### TaVO5 (Pm): lattice parameter b as a function of pressure

The question is at which pressure the lattice parameter b of TaVO5 (Pm) reaches 3.615 Å, within 0.002 Å. Calculations with r2SCAN in the unnamed plane-wave code answer it. Only the settings 0, 1.5, 3 and 4.5 GPa are available for runs.

Starting at 0 GPa gives a value of 3.630 Å. It is known that pressure usually shortens the lattice parameters. The value reached so far is too high. The next run therefore uses 3 GPa. Its result is 3.599 Å. A straight line through the last two runs reaches the target at about 1.5 GPa. The nearest available setting is 1.5 GPa. It gives 3.614 Å. The tolerance is met. The search is complete after three runs.